Our target is a minimum direct gap of 0.84 eV for Zn2CdHgS4 (P3m1), with a tolerance of 0.01 eV. The setting we vary is the biaxial strain in the (0001) plane, and each run uses PBEsol+D3(BJ) in SIESTA 5.4.2. The available settings are 0, +1, +2 and +3 %. Calculations at any other setting cannot be requested.

We start at 0 % and obtain 0.80 eV. The first run used the setting at one end of the available range, and its result was too low. That leaves only the settings on one side, so the workflow moves on to +1 %, which gives 0.84 eV. This meets the target within the tolerance, and the search is complete after two runs.